I wanted the thickness of a film with (0001) faces at which GeO2 (P3_121) has a minimum direct gap of 3.37 eV, to within 0.06 eV. To find it, I ran PBE in VASP. I have 5.8, 7.7, 9.6 and 11.6 Å to choose from when setting up runs, and nothing in between.

The first run, at 7.7 Å, gives 2.57 eV.

Too low so far. With only one point the direction is unclear, so the second run is at 9.6 Å, giving 3.35 eV. That is within the tolerance, so the search ends here.